At what biaxial strain in the (0001) plane does the in-plane stress of NaAlO2 (R-3m) reach -10.513 GPa, to within 1.000 GPa? We answer this with PBE+D3 calculations in SIESTA. Since calculations could be done at -2.4, -1.2, +1.2 and +2.4 % only, the question must be answered among these values.

The search opens with a run at -1.2 %, which gives -5.093 GPa. -2.4 % is the next choice: the value is too high, and more stretching needs more tensile stress. It yields -10.739 GPa. The result is therefore acceptable and no further runs are needed.